The question in this section is which of 12 films that contain strontium has a surface energy of 0.841 J/m², to within 0.030 J/m². The surface energy was calculated one candidate at a time with CHGNet 0.3.0 in the chgnet package.

The following table shows the mean nearest-neighbour distance of each candidate, which was obtained in earlier calculations.

| candidate | crystal structure | film | mean nearest-neighbour distance (Å) |
|---|---|---|---|
| SrTiO3(100) | I4/mcm | 5.6 Å | 1.9776 |
| SrSnO3(001) | Pnma | 5.8 Å | 2.0991 |
| Sr2ZnWO6(010) | P2_1/c | 11.2 Å | 2.0223 |
| SrCu2Sb2(100) | P4/nmm | 9.0 Å | 2.7100 |
| SrPbTe2(11-20) | R-3m | 4.7 Å | 3.0778 |
| SrCo2As2(101) | I4/mmm | 11.3 Å | 2.4695 |
| SrZn2As2(11-20) | P-3m1 | 8.5 Å | 2.6227 |
| Sr2TiSnO6(100) | I4/m | 11.3 Å | 2.0659 |
| Sr2CdPt2(100) | Immm | 6.8 Å | 2.8449 |
| Sr2MgWO6(100) | I4/m | 8.2 Å | 2.0070 |
| SrCu2O3(100) | Cmmm | 6.0 Å | 2.0123 |
| Sr2PdO3(010) | Immm | 6.0 Å | 2.1980 |

In earlier results for films that contain strontium, the mean nearest-neighbour distance and the surface energy mostly move in opposite directions, with a larger mean nearest-neighbour distance going with a lower surface energy, and this guided the choice.

I began with SrSnO3(001), which gives 0.808 J/m². Since the result is too low, I moved to Sr2TiSnO6(100), whose mean nearest-neighbour distance is smaller at 2.0659 Å, and this gives 0.858 J/m². The result is within the tolerance of the target, which means this is the crystal being looked for. The search took two runs.